We want the biaxial strain in the (0001) plane at which SiO2 (P3_221) has a density of 2.419 g/cm³. A tolerance of 0.007 g/cm³ is allowed. The runs use RPBE in GPAW. Runs are possible only at -3, -2, -1 and 0 %.

Starting at 0 % gives 2.376 g/cm³. We try -2 % next, because the value is too low and stretching a crystal usually lowers its density. The run gives 2.466 g/cm³. The last two runs define a straight line. It meets the target at roughly -1.0 %. At -1 %, the nearest setting, we get 2.423 g/cm³. The result lies within the tolerance, so the search is over.